There are 14 crystals of three elements to choose from, and the aim is an effective electron mass of 1.6 mₑ, within 0.1 mₑ. Each candidate's effective electron mass is computed separately at the r2SCAN level in GPAW.

Previous calculations provide the minimum direct gap for all of the candidates. These values are given below.

| candidate | structure | minimum direct gap (eV) |
|---|---|---|
| Zn4HgTe5 | I-4 | 1.301 |
| BaCu2S2 | I4/mmm | 0.714 |
| K5LiSe3 | P-62m | 1.863 |
| Zn3CdO4 | I-42m | 0.693 |
| CaCd2As2 | P-3m1 | 0.750 |
| MgZn3Cl8 | Immm | 3.704 |
| GaInS3 | C2/m | 1.336 |
| KClF4 | I4/mcm | 4.028 |
| Ti2N2O | Cmc2_1 | 2.504 |
| Hf3TiO8 | C222 | 3.499 |
| LiCdCl3 | cubic perovskite | 3.486 |
| CdPbTe2 | I4/mcm | 0.620 |
| TiGeO4 | P312 | 4.593 |
| Zr2As2S | P-3m1 | 1.097 |

For crystals of three elements, previous results indicate that the effective electron mass tends to be larger when the minimum direct gap is larger. This tendency informs which candidate is tried.

1. Starting with Zn4HgTe5, one obtains an effective electron mass of 0.1 mₑ.
2. As the result falls short of the target, the next candidate should have a larger minimum direct gap. TiGeO4, with 4.593 eV, yields 1.9 mₑ.
3. Joining the last two results by a straight line suggests a minimum direct gap near 4.044 eV. Among those left, KClF4 (4.028 eV) is the nearest and gives 1.6 mₑ.

The result agrees with the target of 1.6 mₑ to within the tolerance, so this crystal is the one required.